For 10 sheets that contain chlorine, the question is which one has an effective electron mass of 0.393 mₑ within 0.009 mₑ. Runs use r2SCAN+D3(BJ) with GPAW, one crystal at a time.

Known minimum direct gap of the candidates, from earlier calculations:

| candidate | form | minimum direct gap (eV) |
|---|---|---|
| ZnCdBr2Cl2 | single layer | 4.31 |
| Bi2BrClO2 | 2 layers | 3.28 |
| AlCl3 | single layer | 6.28 |
| GaTeCl | single layer | 2.92 |
| BiTeCl | single layer | 2.25 |
| MgCl2 | 2 layers | 6.92 |
| MgCd2Cl6 | single layer | 4.94 |
| Cd2I3Cl | 3 layers | 2.48 |
| CdCl2 | 3 layers | 4.38 |
| BiClO | single layer | 3.97 |

The candidates are sheets that contain chlorine. Earlier results for sheets that contain chlorine indicate that a larger minimum direct gap mostly comes with a larger effective electron mass, and this guides which candidate is tried. The search begins with BiClO, whose effective electron mass comes out at 0.288 mₑ. Too low: the search moves to a larger minimum direct gap, choosing CdCl2 (4.38 eV). The result is 0.396 mₑ. This matches the target of 0.393 mₑ within the tolerance, so the crystal is the one looked for.